This page records a search among 13 point defects in crystals that contain sulfur for a change in volume per atom of −1.3 %, with a tolerance of 0.1 %. Each candidate is calculated in turn with MACE-MPA-0+D3(BJ) in MACE 0.3.16.

From previous calculations, the distance to the site's neighbours of each candidate is as follows.

| candidate | crystal structure | defect | mean distance to neighbours (Å) |
|---|---|---|---|
| ZnS | wurtzite | C-doped, cell of 48 atoms | 2.0318 |
| Mo4SeS7 | Pm | Re-doped, cell of 24 atoms | 2.3916 |
| SiSnS4 | P-4m2 | Br-doped, cell of 24 atoms | 2.4539 |
| ZrHfTi2S8 | P2/m | 12.5% As | 2.6817 |
| Ti2SnS6 | P-3m1 | 16.7% Bi | 3.0649 |
| W2TeSe2S | P3m1 | Br-doped, cell of 24 atoms | 2.7119 |
| Zn3CdS4 | P3m1 | In-doped, cell of 32 atoms | 2.4631 |
| W4Se3S5 | Pm | 25% V | 2.3997 |
| Ge4SeS7 | P3m1 | 3.57% P | 2.4139 |
| Mo2Se3S | P3m1 | Re-doped, cell of 24 atoms | 2.5084 |
| Cd3SeS2 | Imm2 | Te-doped, cell of 30 atoms | 2.7823 |
| Zn2CdHgSe2S2 | Pm | In-doped, cell of 32 atoms | 2.5410 |
| Cu2ZnSnS4 | I-42m | Sb-doped, cell of 32 atoms | 2.5377 |

In earlier work on point defects in crystals that contain sulfur, the change in volume per atom has generally been larger where the distance to the site's neighbours is larger, so we pick candidates with that in mind.

1. The search begins with Re-doped Mo2Se3S, giving −0.1 %.
2. The result is too high. Choosing a smaller distance to the site's neighbours, we take Re-doped Mo4SeS7, whose distance to the site's neighbours is 2.3916 Å, and get 1.2 %.
3. The result for Re-doped Mo4SeS7 has moved away from the target, against the rule of thumb, so the distance to the site's neighbours is clearly not all that counts. The search continues. Since the value is too high, a crystal with a smaller distance to the site's neighbours comes next. That is C-doped ZnS, at 2.0318 Å, and it yields −1.3 %.

This is the crystal in question, found after three runs.